Using rev-vdW-DF2 in CP2K 2026.2, we determine the biaxial strain in the (110) plane at which PbTe (rock salt) attains a density of 7.778 g/cm³, to within 0.008 g/cm³. We compute this quantity only at -1.5, -1, -0.5 and 0 %.

Starting at 0 %, we obtain a value of 7.727 g/cm³. The value so far is too low. Since stretching a crystal usually lowers its density, the next run uses -0.5 %, which gives 7.779 g/cm³. The result meets the tolerance, and no further runs are needed. Between the runs, an interpolation gives exactly 7.778 g/cm³ at roughly -0.490 %.